Searching crystals that contain gallium for a given maximum zone-centre phonon frequency without LO shift

Which of the 10 crystals that contain gallium has a maximum zone-centre phonon frequency without LO shift of 793 cm⁻¹, give or take 30 cm⁻¹? I checked one candidate at a time with PBEsol calculations in the unnamed code.

Here is the mean nearest-neighbour distance for each candidate, taken from earlier calculations:

```
candidate,structure,mean nearest-neighbour distance (Å)
ScGaCu2O4,P-3m1,1.879
GaBO3,R-3c,1.503
MnGa2O4,spinel,2.004
Sc3GaN4,C2/m,2.184
ScAl2Ga3N6,P3m1,1.935
CeGaNi2As,I4mm,2.498
Al2GaInN4,Pm,1.928
ZrGa2,Cmcm,2.730
AlGa5SbN5,P3m1,1.998
NbGaO4,C2/m,1.884
```

Earlier results for crystals that contain gallium show that those with a larger mean nearest-neighbour distance mostly have a lower maximum zone-centre phonon frequency without LO shift, so I used that to guide the choice.

Starting with GaBO3, I got a maximum zone-centre phonon frequency without LO shift of 1236 cm⁻¹. Too high, so I picked MnGa2O4, whose mean nearest-neighbour distance of 2.004 Å is larger. Its result was 667 cm⁻¹. Going by a straight line through the last two results, a mean nearest-neighbour distance of about 1.893 Å should hit the target. That made NbGaO4, with 1.884 Å, the next choice, and it gave 904 cm⁻¹. A straight line through the last two results puts the target at a mean nearest-neighbour distance of about 1.940 Å. Of the candidates left, ScAl2Ga3N6 comes nearest (1.935 Å), and it gave 781 cm⁻¹. This one fits, and the search ended after four runs.